Target: a mean nearest-neighbour distance of 2.353 Å for NiPdSi2 (Pmn2_1), within 0.001 Å. The biaxial strain in the (100) plane is varied, and each run is calculated with PBE in VASP. Calculations are available only at -3, -2, -1 and 0 %.

The run at 0 % comes first and gives 2.358 Å. The result so far is too high. The search continues on the side indicated by the fact that stretching a crystal usually moves its atoms apart, with −2 % giving 2.349 Å.

A linear estimate from the last two runs gives about −1.1 %. The closest setting available is −1 %, which yields 2.353 Å. With the target of 2.353 Å met within tolerance, no further run is needed. The search took three runs.

All runs so far, in chronological order:

```
strain (%),mean nearest-neighbour distance (Å)
0,2.358
-2,2.349
-1,2.353
```